# Picking one of the crystals of two elements by its effective hole mass

The task is to pick out, from 11 crystals of two elements, a crystal whose effective hole mass is 0.997 mₑ within 0.090 mₑ. Each candidate is calculated in turn with GLLB-SC, using GPAW 26.7.0. Before these calculations, the structures had been relaxed with PBEsol. For reference, these are the minimum direct gaps of the candidates, known from earlier calculations:

| candidate | structure | minimum direct gap (eV) |
|---|---|---|
| GaP | wurtzite | 2.3 |
| Rb2Se | antifluorite | 5.4 |
| AlAs | wurtzite | 3.1 |
| ZnTe | zinc blende | 2.1 |
| K3Bi | Fm-3m | 1.9 |
| BP | zinc blende | 4.1 |
| Na2Te | antifluorite | 4.5 |
| SiTe2 | I-42d | 2.0 |
| ZnSe | zinc blende | 2.4 |
| ZnF2 | P6_222 | 8.3 |
| SiGe | I-4m2 | 0.9 |

Earlier results for crystals of two elements show that those with a larger minimum direct gap mostly have a larger effective hole mass, so I used that to guide the choice.

The first candidate was SiGe, with an effective hole mass of 0.163 mₑ.

The value is too low, so the next choice was AlAs, whose minimum direct gap is larger at 3.1 eV. It came out at 0.319 mₑ.

The result lies below the target. The next candidate was Na2Te, with a larger minimum direct gap of 4.5 eV, and it gave 0.850 mₑ.

A linear estimate from the last two results points to a minimum direct gap of about 4.9 eV. I took Rb2Se, the nearest of those left with 5.4 eV, and got 3.167 mₑ.

To answer your question: we did not find a match. The rule guiding the search, together with what we have computed, puts the minimum direct gap of the wanted crystal somewhere from 4.5 eV to 5.4 eV. None of the candidates we have not yet tried lies in that window. The nearest result was that of Na2Te, with 0.850 mₑ.